The goal is a volume per atom of 10.662 Å³, within 0.010 Å³, for RuO2 (rutile). The setting to adjust is the pressure, and each run uses optB88-vdW in CP2K 2026.2. You may choose from 0, 1.5, 3 and 6 GPa, and no other settings are possible.

We start at 0 GPa and obtain 10.720 Å³. So far the result is too high, and it is known that pressure lowers the volume per atom. The search therefore continues with 3 GPa and obtains 10.599 Å³. From a linear estimate based on the last two runs, the target lies near 1.4 GPa. The closest setting we can use is 1.5 GPa, giving 10.659 Å³. That is close enough to 10.662 Å³ to lie within the tolerance, so the search stops after three runs.